Which of the crystals that contain silicon reaches the wanted band gap

Among 10 crystals that contain silicon, one with a band gap of 4.70 eV (tolerance 0.10 eV) is wanted. Candidates are calculated singly with vdW-DF-C09 in SIESTA 5.4.2.

Previous calculations provide the volume per atom of every candidate, as listed below.

| candidate | structure | volume per atom (Å³) |
|---|---|---|
| NbInSi2O8 | I-4m2 | 10.74 |
| SiGe5N8 | Pm | 12.31 |
| SiSeS | P2/m | 19.62 |
| SiPbP2 | R3m | 25.97 |
| CaAl2Si2 | P-3m1 | 20.83 |
| Hf2SiGeO8 | C2/m | 10.67 |
| CdSiAsCl | P3m1 | 25.17 |
| Si3Ge2Sn2C3 | P3m1 | 16.50 |
| Si3C | P3m1 | 14.84 |
| Mg2SiO4 | spinel | 9.54 |

Earlier results for crystals that contain silicon show that those with a larger volume per atom mostly have a smaller band gap. This guides the choice of the next candidate. We start with SiGe5N8. Its band gap comes out as 2.25 eV. The result is below the target. We move to a smaller volume per atom and try Hf2SiGeO8 (10.67 Å³), which gives 1.37 eV. Hf2SiGeO8 goes against the rule of thumb: its result is further from the target, so other factors besides the volume per atom matter. Since the value is too low, we choose Mg2SiO4, whose volume per atom is smaller at 9.54 Å³. The result is 4.76 eV. This crystal meets the target of 4.70 eV within tolerance, so the search stops.